Which of the crystals that contain titanium has the maximum zone-centre phonon frequency without LO shift we want

Which of 17 crystals that contain titanium has a maximum zone-centre phonon frequency without LO shift of 541 cm⁻¹, within 20 cm⁻¹? To find out, we run PET-MAD-S 1.6 calculations in UPET, one candidate per run. Each candidate comes with a known mean atomic mass:

| candidate | structure | mean atomic mass (u) |
|---|---|---|
| TiV2C3 | P-3m1 | 31.0 |
| Ti2MoCN2 | Imm2 | 38.6 |
| Ti2GaC | R-3m | 44.4 |
| Ti2Mo2CN | Imm2 | 52.3 |
| TiRuCN | Cm | 43.7 |
| TiMoN2 | P-3m1 | 43.0 |
| Ti2SiN | P6_3/mmc | 34.5 |
| TiNbGa6 | C2/m | 69.9 |
| Zr2TiNbN4 | C2/m | 47.4 |
| Ti2TaW | Heusler | 115.1 |
| ZrTiGe2 | Amm2 | 71.1 |
| Ti3Ta3Al2C4 | P-3m1 | 65.7 |
| TiTaSi2 | Pmmm | 71.2 |
| TiSi2 | Fddd | 34.7 |
| ScTiH4 | R-3m | 16.1 |
| ZrTiV2Si4 | Pmmm | 44.2 |
| Ti4V3MoN4 | Pmm2 | 41.4 |

Earlier results for crystals that contain titanium show that those with a higher mean atomic mass mostly have a lower maximum zone-centre phonon frequency without LO shift, so we use that to choose.

1. First up is TiSi2, at 426 cm⁻¹.
2. Below the target. Next is TiV2C3, whose mean atomic mass is lower at 31.0 u, giving 696 cm⁻¹.
3. That is too high, so a crystal with a higher mean atomic mass comes next: Ti2SiN, with a mean atomic mass of 34.5 u. It gives 560 cm⁻¹.

So the search is over, since this crystal is the one being looked for.